Target: a volume per atom of 12.53 Å³ for SiBPN4 (R3), within 0.04 Å³. Variable: biaxial strain in the (10-10) plane. Method: PET-MAD-S 1.6+D3(BJ) in UPET. The available settings are limited to 0, +1.5, +3 and +4.5 %.

First run, at +3 %: 12.21 Å³.

The last result was too low. Given that stretching a crystal usually gives it more volume, +4.5 % is chosen next. It yields 12.51 Å³. The target was 12.53 Å³. This result is within tolerance, and the search stops here.